The target is a band gap of 0.94 eV for HgTe (zinc blende), to within 0.03 eV. The setting varied is thickness of a film with (110) faces, and each run uses HSEsol in VASP. The geometries used here come from an earlier relaxation with PBEsol. The data cover the settings 6.9, 9.2, 11.5 and 13.8 Å and no others.

The first run, at 6.9 Å, gives 1.38 eV.

Too high a value at the very first setting, which lies at one end of the range, leaves settings on one side only. Of these, 9.2 Å is tried next and gives 1.21 eV.

The last step went the right way but not far enough, so the next run goes further, to 11.5 Å. It gives 0.95 eV.

With that, the result lies within the tolerance, and the search stops after three runs.

The runs described above are listed below in the order in which they were made.

```json
[
  {"thickness (Å)": 6.9, "band gap (eV)": 1.38},
  {"thickness (Å)": 9.2, "band gap (eV)": 1.21},
  {"thickness (Å)": 11.5, "band gap (eV)": 0.95}
]
```